**Pressure and the mean nearest-neighbour distance of RbSrLaTeO6 (F-43m)**

The task is to find the pressure at which the mean nearest-neighbour distance of RbSrLaTeO6 (F-43m) reaches 2.2011 Å, within 0.0010 Å. PBE calculations in VASP 6.6.1 provide the answer. The setup permits calculations at 0, 1.5, 3, 4.5 and 6 GPa and at no other settings.

At 0 GPa, the first run yields 2.2165 Å. The current result is too high, and pressure usually brings the atoms closer together. The search therefore tries 1.5 GPa next and obtains 2.2084 Å. A linear estimate from the last two results points to roughly 2.9 GPa, so the next run goes to 3 GPa, the closest available setting, and returns 2.2007 Å. This lies within the tolerance around the target of 2.2011 Å, so the search stops after three runs.

All runs described so far appear in the table below in the order they were made.

```
pressure (GPa)	mean nearest-neighbour distance (Å)
0	2.2165
1.5	2.2084
3	2.2007
```